### Search among single layers for a target effective hole mass

This search looked among 8 single layers for one with an effective hole mass of 1.06 mₑ, within 0.05 mₑ, calculating one candidate after another with GLLB-SC in GPAW. These calculations used structures relaxed previously with r2SCAN+rVV10. Values of the band gap from earlier calculations are given below for all candidates.

```
candidate  band gap (eV)
SnPS3              2.818
BN                 7.918
PbO                4.947
MoTe2              1.546
WTe2               1.478
GeO                4.606
MoO3               3.453
SnO                4.287
```

Earlier results for single layers showed that those with a larger band gap mostly had a larger effective hole mass. This guided the choice of candidates.

The search began with WTe2, which gave 0.39 mₑ.

This was too low, so a crystal with a larger band gap came next: MoTe2, whose band gap was 1.546 eV. It gave 0.63 mₑ.

Being too low, the result pointed to a larger band gap. SnPS3 (2.818 eV) was calculated next and gave 0.53 mₑ.

Against the rule of thumb, SnPS3 took the result further from the target. The band gap was clearly not the only factor, and the search continued. Being too low, the result pointed to a larger band gap. SnO (4.287 eV) was calculated next and gave 1.09 mₑ.

Its result matched 1.06 mₑ within the tolerance, which made it the crystal looked for.